### Setting the density of LaLuAl2O6 (P4/mmm) by adjusting the pressure

Using PET-OMat-S as run in UPET 0.3.1, calculations are performed for LaLuAl2O6 (P4/mmm) at several values of the pressure until its density lies within 0.008 g/cm³ of 7.382 g/cm³. The calculations are possible at the settings 0, 1.5, 3 and 4.5 GPa and at no others.

The first calculation, at 0 GPa, gives 7.333 g/cm³. Pressure raises the density, as is known from physics. With the current value too low, this fixes the side on which the next setting lies, and 3 GPa was therefore run. Its result was 7.441 g/cm³. A linear estimate from the last two points puts the target at roughly 1.4 GPa. The next run is therefore made at 1.5 GPa, the nearest available setting, and gives 7.387 g/cm³. This is close enough to the target to end the search, which took three runs in total.